We look among 12 crystals that contain oxygen for a band gap of 10.0 eV within 0.3 eV, calculating one candidate after another with GLLB-SC in GPAW. The geometries come from an earlier relaxation with HSE06.

Known mean atomic mass of each candidate:

| candidate | structure | mean atomic mass (u) |
|---|---|---|
| YTaO4 | P2/c | 56 |
| CdTiO3 | I4/mcm | 42 |
| SiGeO4 | P2_1 | 27 |
| Cd4SiGeO8 | P2/m | 48 |
| SiO2 | C222_1 | 20 |
| ZrO2 | P4_2/nmc | 41 |
| K2CO3 | P6_3/mcm | 23 |
| SiO2 | P6_3/mmc | 20 |
| ZrSnO4 | C2/m | 46 |
| SrHfO3 | I4/mcm | 63 |
| Ba2ZrTiO6 | Fm-3m | 51 |
| MgSnO3 | cubic perovskite | 38 |

Among crystals that contain oxygen, a higher mean atomic mass has mostly gone with a smaller band gap in earlier results, and the choice follows this.

The first candidate is SiGeO4, with a band gap of 7.6 eV. The result is too low. SiO2 (C222_1), with the lower mean atomic mass of 20 u, follows and gives 10.1 eV. The result meets 10.0 eV within the tolerance, and this crystal is the one looked for.